This search varies the strain along [010] under uniaxial stress for Ta3SbO10 (Pm) until its mean nearest-neighbour distance comes within 0.001 Å of 1.949 Å. Each run uses PBE in VASP. Runs are possible only at 0, +0.75, +1.5 and +2.25 %.

Starting at 0 %, the calculation returns 1.943 Å.

The value so far is too low. Since stretching a crystal usually moves its atoms apart, the next run uses +0.75 %. It gives 1.949 Å.

The value falls within the tolerance. No further run is needed.